Task: find the biaxial strain in its plane at which Ga2SeS (single layer) has a band gap of 1.55 eV (tolerance 0.04 eV). Method: PBE+SOC, in GPAW 26.7.0. All structures were first relaxed with PBE. Only the settings 0, +1, +2 and +3 % are available for calculation.

First result, at 0 %, is 2.03 eV.

Since the first run already sat at an end of the range and came out too high, every remaining candidate lies on one side of it. Next: +1 %. Result: 1.83 eV.

The linear estimate is about +2.4 %, and the nearest setting available is +2 %. It gives 1.63 eV.

The step helped but fell short. Going further, to +3 %, gives 1.43 eV.

The available settings do not reach 1.55 eV within the tolerance. The bracketing neighbours are +2 % and +3 %, and the closer of the two is +2 %, with 1.63 eV. Joining the two results by a straight line, the target corresponds to about +2.4 %.